### Locating a target formation energy among crystals that contain strontium

One at a time, candidates from 10 crystals that contain strontium are calculated with PBEsol in VASP until one shows a formation energy of -0.478 eV/atom, within 0.100 eV/atom.

The table below lists the mean nearest-neighbour distance of each candidate, taken from calculations made earlier.

```
candidate           mean nearest-neighbour distance (Å)
SrYGa8 (C2/m)                                      2.64
Sr3TiSnO7 (I4mm)                                   2.12
SrReBiSb (I4/mmm)                                  2.96
Na2SrGeS4 (I-42m)                                  2.44
Sr3ZrNb2O9 (P-3m1)                                 2.18
Sr2AuP (Heusler)                                   3.21
SrGaCO2 (P4/mmm)                                   2.14
Sr2ScTaO6 (Amm2)                                   2.12
SrSO3 (P2_1/m)                                     1.75
BaSrNiBiO6 (F-43m)                                 2.12
```

The choice of candidates rests on earlier results for crystals that contain strontium: in these, a larger mean nearest-neighbour distance usually comes with a higher formation energy.

The first candidate is Sr3TiSnO7, whose formation energy comes out as -2.816 eV/atom.

Since the value is too low, SrReBiSb is chosen next for its larger mean nearest-neighbour distance of 2.96 Å. It yields 0.012 eV/atom.

By a linear estimate, a mean nearest-neighbour distance of about 2.81 Å should meet the target. Among the remaining crystals, SrYGa8 lies nearest with 2.64 Å. Its result is -0.417 eV/atom.

The result agrees with -0.478 eV/atom within the tolerance, which identifies this crystal as the one sought.